# Which of the films with (11-20) faces has the wanted work function

We search 12 films with (11-20) faces for one with a work function of 4.456 eV. A deviation of up to 0.090 eV is accepted. Each candidate is calculated in turn with PBEsol in GPAW 26.7.0.

For each candidate, earlier calculations provide the mean nearest-neighbour distance. The table collects these values.

| candidate | crystal structure | film | mean nearest-neighbour distance (Å) |
|---|---|---|---|
| SrCaSi4(11-20) | – | 8 Å, Sr at the surface | 2.6148 |
| Pb3SeS2(11-20) | P-3m1 | 6.3 Å | 2.8711 |
| Ti(11-20) | P6/mmm | 6.8 Å | 2.6277 |
| Al3CoCu(11-20) | P3m1 | 4.0 Å | 2.3983 |
| Ge7C(11-20) | P3m1 | 5.7 Å | 2.2699 |
| IrMo(11-20) | WC type | 8.3 Å | 2.6019 |
| Ta2MnB6(11-20) | – | 9 Å, Mn at the surface | 1.9411 |
| KCrS2(11-20) | R-3m | 5.4 Å | 2.4691 |
| ZnCrTe2(11-20) | R-3m | 5.9 Å | 2.7320 |
| LaY2(11-20) | P-6m2 | 3.6 Å | 3.3932 |
| Ta2MoB6(11-20) | – | 9 Å, Mo at the surface | 1.9725 |
| B2PN(11-20) | R3m | 4.3 Å | 1.6088 |

Earlier results for films with (11-20) faces help here. In them, mean nearest-neighbour distance and work function mostly move in opposite directions. The choice of candidate follows from this.

The search begins with Pb3SeS2(11-20), which gives 4.235 eV. This result is too low. A crystal with a smaller mean nearest-neighbour distance is tried next. That is ZnCrTe2(11-20), with a mean nearest-neighbour distance of 2.7320 Å. It gives 4.395 eV. The result lies within the tolerance. So this is the crystal sought.